Task: among 13 crystals that contain gallium, locate one whose formation energy lies within 0.0400 eV/atom of −0.6598 eV/atom. Each candidate gets its own PBE calculation in Quantum ESPRESSO. The mean atomic mass is already known for every candidate:

| candidate | structure | mean atomic mass (u) |
|---|---|---|
| Al2Ga3Sb4As | R3m | 82.5 |
| Ga6SbAs2P3 | P3m1 | 65.2 |
| Al2Ga3As5 | R3m | 63.8 |
| Al2Ga3InP3N3 | P31m | 42.7 |
| LuYGa2O6 | P4/mmm | 49.9 |
| Cr6GaBi | P-6m2 | 73.8 |
| GaSb3As4 | R3m | 91.8 |
| ZnCrGaFe | P4mm | 60.7 |
| YAl2Ga4InN8 | Cm | 40.5 |
| Ga4AsP3 | P-43m | 55.8 |
| Sr2Ti2GaIr4 | C2/m | 123.3 |
| ScGaN2 | Pmmn | 35.7 |
| YGa3N4 | Cmmm | 44.3 |

Within crystals that contain gallium, earlier results show that a higher mean atomic mass mostly means a higher formation energy. The search relies on this rule for these crystals only. The calculation for YGa3N4, our first pick, gives −0.3280 eV/atom. The result lies above the target. Next is ScGaN2, whose mean atomic mass is lower (35.7 u), and it yields −0.9269 eV/atom. A straight line through the last two results puts the target at a mean atomic mass of about 39.5 u. Of the candidates left, YAl2Ga4InN8 comes nearest (40.5 u) and gives −0.6634 eV/atom. That matches −0.6598 eV/atom, and the search ends with this crystal after three runs.